For ScAlN2 (P3m1), the question was at which biaxial strain in the (0001) plane its maximum zone-centre phonon frequency without LO shift would equal 672 cm⁻¹, to within 3 cm⁻¹. Runs with PBE in VASP 6.6.1 were made to answer it. The calculations were restricted to the settings -3, -1.5, 0, +1.5 and +3 %, and no other values were accessible.

Starting at +1.5 %, the first result was 643 cm⁻¹.

The value lay below the target, but one run did not indicate the direction of change. A second run at −1.5 % gave 671 cm⁻¹. This was within the tolerance, and the search ended there.